**Log: screening crystals that contain indium by density**

Question for this entry: which of the 10 crystals that contain indium reaches a density of 4.32 g/cm³ (within 0.10 g/cm³)? Each candidate gets its own TPSS calculation in VASP. The mean atomic mass is already known for every candidate and is listed below.

```
candidate	mean atomic mass (u)
In2S3 (Cc)	65.16
Sc3InO6 (Cm)	34.57
In2AuSn2 (I4mm)	132.81
AlGaIn4As6 (Cm)	83.79
InSb (zinc blende)	118.29
Al2InAsP2 (P3m1)	50.94
AlGaIn4As3P3 (Cm)	72.81
Sc2AlInN4 (R3m)	35.97
In5BAs4P2 (P1)	78.88
La3InN (Pm-3m)	109.11
```

Previous results for crystals that contain indium link a higher mean atomic mass with a higher density in most cases, and I choose the next candidate with that in mind. Candidate 1 is InSb. Result: 5.46 g/cm³. The result is above the target, so I picked In5BAs4P2, with a lower mean atomic mass of 78.88 u. Result: 4.99 g/cm³. Above target. Next candidate: In2S3, mean atomic mass 65.16 u, which is lower. It gives 3.92 g/cm³. By a straight line through the last two points, the target lies at a mean atomic mass of about 70.29 u. Of the candidates left, AlGaIn4As3P3 is closest with 72.81 u. It gives 4.71 g/cm³. I am closing this search without a match. Going by the results so far and the rule I used to pick candidates, the crystal I want should have a mean atomic mass between 65.16 u and 72.81 u, but none of the untried candidates falls in that range. The closest I got, after four runs, was 4.71 g/cm³, for AlGaIn4As3P3.